# Finding the biaxial strain in the (10-10) plane at which Al5GaN6 (P31m) reaches a chosen mean nearest-neighbour distance

For Al5GaN6 (P31m), the question is what biaxial strain in the (10-10) plane gives a mean nearest-neighbour distance of 1.888 Å, within 0.001 Å. Runs at different settings were calculated in Quantum ESPRESSO with LDA. Only a fixed set of settings is available for the runs, namely -1, 0, +1 and +2 %.

At -1 %, the first calculation gives 1.873 Å. Because stretching a crystal usually moves its atoms apart, and the value at this point is too low, it makes sense to move to +1 %. This run gave 1.889 Å. Since this lies within the tolerance, no further runs are needed. If the runs are interpolated, the setting for exactly 1.888 Å comes out as about +0.87 %.